Searching over biaxial strain in the (111) plane for a target volume per atom in Mg3CdS4 (P-43m)

The task is to find the biaxial strain in the (111) plane at which Mg3CdS4 (P-43m) has a volume per atom of 22.629 Å³. A result within 0.060 Å³ counts. We use PBEsol in VASP 6.6.1. The answer must come from the settings we can actually run. Those are -4.5, -3, -1.5 and 0 %, and only those.

Run one, at 0 %, gives 23.054 Å³. So far the value is too high. Since stretching a crystal usually gives it more volume, the search moves to -3 %. That run gives 22.251 Å³. A linear estimate from the last two runs puts the target near -1.6 %. We take the closest setting we have, -1.5 %. The result is 22.656 Å³. This is close enough to the target of 22.629 Å³. We stop here.

For reference, the next table repeats each run from the text above, in the sequence in which the runs were carried out.

| strain (%) | volume per atom (Å³) |
|---|---|
| 0 | 23.054 |
| -3 | 22.251 |
| -1.5 | 22.656 |